Screening crystals of space group R3m that contain bismuth for a target elastic constant C11

The task here is to pick out, from 8 crystals of space group R3m that contain bismuth, one with an elastic constant C11 of 63.1 GPa to within 1.0 GPa. The elastic constant C11 is calculated one crystal after another, using PET-MAD-S 1.6 in UPET.

Here is the formation energy for each candidate, taken from earlier calculations.

```
candidate    formation energy (eV/atom)
GaInBiAs                        -0.2085
HgSnBi2                          0.1231
GaIn4Bi5                        -0.0720
ZnSnBi2                          0.0496
GeBi2Te2Se2                     -0.0028
Al8Bi4As3P                      -0.2295
GaInBiSb                        -0.1098
Zr2Rh2BiSb                      -0.9883
```

Earlier results for crystals of space group R3m that contain bismuth show that those with a higher formation energy mostly have a lower elastic constant C11. That guides which candidate to try. Candidate 1 is Al8Bi4As3P, with an elastic constant C11 of 93.8 GPa. That's too high, so next is a crystal with a higher formation energy: GeBi2Te2Se2, at -0.0028 eV/atom. It gives 52.4 GPa. A straight line through the last two results puts the target at a formation energy of about -0.0614 eV/atom. Among the remaining candidates, GaIn4Bi5 comes nearest, at -0.0720 eV/atom. It gives 63.3 GPa. This result fits, so this crystal is the answer and the search ends.